## Selection of crystals of three elements by effective electron mass

Question: which of 12 crystals of three elements has an effective electron mass of 0.48 mₑ, within 0.03 mₑ? Method: PBEsol in VASP 6.6.1, one candidate per run. For each candidate, the minimum direct gap is known from earlier calculations. The values follow.

| candidate | structure | minimum direct gap (eV) |
|---|---|---|
| Zn5Te4Se | R3m | 0.7 |
| Zn3HgTe4 | P3m1 | 0.4 |
| GeSnO4 | I4_1md | 1.0 |
| BaPSe3 | P2_1/c | 2.1 |
| LiZnAs | half-Heusler | 0.7 |
| GaAl3As4 | P-43m | 1.2 |
| MgAl2Se4 | I-42m | 2.1 |
| TaInO4 | P2/c | 3.8 |
| Al2B3N5 | R3m | 3.5 |
| Be2HgS3 | P3m1 | 1.1 |
| Mg6ZnS7 | R-3m | 2.2 |
| GaBiO3 | cubic perovskite | 1.9 |

Among crystals of three elements, those with a larger minimum direct gap mostly have a larger effective electron mass. The search uses this as a guide.

Starting with GeSnO4 gives 0.19 mₑ.

This is too low. A crystal with a larger minimum direct gap is next: Mg6ZnS7, with 2.2 eV. It gives 0.40 mₑ.

The value falls short. Moving to a larger minimum direct gap, the next candidate is Al2B3N5 (3.5 eV). It gives 0.44 mₑ.

Below the target. The search turns to TaInO4, whose minimum direct gap is 3.8 eV, a larger value. Its result is 1.02 mₑ.

Search closed without a match after four runs. The results so far and the search rule put the wanted minimum direct gap between 3.5 eV and 3.8 eV. No untried candidate has a minimum direct gap in that interval. The closest result was that of Al2B3N5, at 0.44 mₑ.